## A prescribed maximum zone-centre phonon frequency without LO shift for GeO2 (P3_121) and the biaxial strain in the (0001) plane required to reach it

Calculations with HSE06, performed with the unnamed plane-wave code, are used to establish at which biaxial strain in the (0001) plane the maximum zone-centre phonon frequency without LO shift of GeO2 (P3_121) comes to 977 cm⁻¹ within 1 cm⁻¹. The settings open to calculation are restricted to -3, -1.5, 0, +1.5 and +3 %.

At 0 %, the first run yields 972 cm⁻¹. This falls short of the target, but one run alone does not reveal how the value responds to the setting. A second run at +3 % gives 977 cm⁻¹. This value lies within the tolerance of the target, so the search is concluded after two runs.